Goal: a mean nearest-neighbour distance of 1.9408 Å for YScAl2O6 (P-3m1), within 0.0006 Å, by choosing the biaxial strain in the (10-10) plane. Method: PET-OMat-S, run in UPET. Runs are available only at -0.5, 0, +0.5 and +1 %.

The first run, at 0 %, gives 1.9373 Å.

So far the value is too low. We know that stretching a crystal usually moves its atoms apart. The search therefore moves to +0.5 %. The result is 1.9405 Å.

The target was 1.9408 Å. This result lies within the tolerance, so we stop after two runs.